For CdS (zinc blende), find the strain along [110] under uniaxial stress at which the transverse strain comes to 0.24 % within 0.04 %. Each run is a calculation with Stillinger-Weber in LAMMPS. At settings other than -2, -1, +1 and +2 %, no runs are possible.

To begin, +1 % is tried, giving −0.21 %.

Next step: −1 %, chosen because the value is too low and a crystal that is stretched in one direction usually shrinks across it. This run gives 0.22 %.

Since this lies within the tolerance of the target value, no further runs are needed.